Goal: find, among 17 crystals of the Cu3Au type, a crystal whose entropy at 298 K is 47 J/(K·mol of atoms) within 1 J/(K·mol of atoms). Calculations use PBEsol in VASP 6.6.1, one candidate at a time. Mean nearest-neighbour distances for each candidate, from earlier calculations:

```
candidate  mean nearest-neighbour distance (Å)
Sc3In                                    3.155
Cu3Rh                                    2.570
TiRh3                                    2.686
AgPt3                                    2.784
CuPd3                                    2.693
LuPd3                                    2.833
LaIn3                                    3.327
YIn3                                     3.230
Al3In                                    2.976
Cu3Au                                    2.628
ScRh3                                    2.738
Au3Rh                                    2.833
ZrAl3                                    2.880
CaAg3                                    3.035
CaLa3                                    3.680
NbIr3                                    2.745
Ag3Ir                                    2.819
```

Within crystals of the Cu3Au type, earlier results mostly pair a larger mean nearest-neighbour distance with a higher entropy at 298 K. The selection follows this. A first calculation on NbIr3 returns 33 J/(K·mol of atoms). Too low. Next is LaIn3, which has a larger mean nearest-neighbour distance (3.327 Å), giving 47 J/(K·mol of atoms). Close enough to 47 J/(K·mol of atoms). This crystal is the one, found after two runs.